At what strain along [001] under uniaxial stress does the mean nearest-neighbour distance of B2AsN (P-4m2) reach 1.7832 Å, within 0.0004 Å? Calculations with r2SCAN+rVV10 in VASP are used to answer this. Calculations are available only at -1.6, -0.8, 0, +0.8 and +1.6 %.

A first calculation at 0 % gives 1.7809 Å.

So far the value is too low. The next setting, +0.8 %, is chosen on the side indicated by the fact that stretching a crystal usually moves its atoms apart, and it gives 1.7832 Å.

The result lies within the tolerance, so the search stops here.